## Screening of crystals of space group Pa-3 by maximum zone-centre phonon frequency without LO shift

Sought: a crystal among 9 crystals of space group Pa-3 whose maximum zone-centre phonon frequency without LO shift is 253.40 cm⁻¹, within 10.00 cm⁻¹. The maximum zone-centre phonon frequency without LO shift is obtained with PBE in GPAW 26.7.0, for one candidate at a time.

The volume per atom of each candidate, known from earlier calculations, is listed in the following table.

```
candidate,volume per atom (Å³)
ZnS2,17.9
PdAs2,18.7
PdSb2,23.5
HgSe2,26.9
RuSe2,18.0
PtAs2,18.6
IrSe2,18.8
BaSb2,46.9
HgS2,23.2
```

For crystals of space group Pa-3, earlier results indicate that the maximum zone-centre phonon frequency without LO shift mostly falls as the volume per atom rises. Candidates were therefore chosen on this basis.

1. PtAs2 is calculated first. A maximum zone-centre phonon frequency without LO shift of 270.87 cm⁻¹ is obtained.
2. The last value lies above the target. Moving to a larger volume per atom, IrSe2 (18.8 Å³) is calculated, and 225.90 cm⁻¹ is obtained.
3. Since the value is too low, a candidate with a smaller volume per atom is chosen. PdAs2 (18.7 Å³) gives 250.05 cm⁻¹.

The target of 253.40 cm⁻¹ is matched within the tolerance by this crystal, and the search was closed after three runs.